Using PBEsol in GPAW 26.7.0, we calculate the minimum direct gap of 14 crystals of space group P2_1/m one after the other until one reaches 1.950 eV within 0.100 eV.

The table below lists the formation energy for every candidate, taken from earlier calculations.

```
candidate   formation energy (eV/atom)
KHS                             -0.801
GaBiS3                          -0.503
Ag2SiSnCO7                      -1.429
HfSi2N4                         -1.187
MgSnO2                          -1.854
ZrSi2N4                         -1.175
BaSeO3                          -1.947
Y2O3                            -3.607
MgCd3S4                         -0.780
RbGeCl3                         -1.372
LaLuO3                          -3.473
InBiS3                          -0.494
AlBiS3                          -0.730
Na2SiSnCO7                      -2.012
```

The choice of the next candidate follows a trend seen in earlier results for crystals of space group P2_1/m: a higher formation energy mostly comes with a smaller minimum direct gap.

1. The search starts with RbGeCl3. Its minimum direct gap is 3.506 eV.
2. We are above the target and move to InBiS3, whose formation energy of -0.494 eV/atom is higher. This gives 1.489 eV.
3. From a linear estimate through the last two points, the target requires a formation energy near -0.695 eV/atom. The nearest remaining candidate is AlBiS3, at -0.730 eV/atom, which gives 1.365 eV.
4. The result for AlBiS3 moves away from the target, against the rule of thumb, so the formation energy is not all that counts. We continue the search. We are below the target and move to ZrSi2N4, whose formation energy of -1.175 eV/atom is lower. This gives 1.884 eV.

With this crystal the search reaches its goal. It takes four runs in all.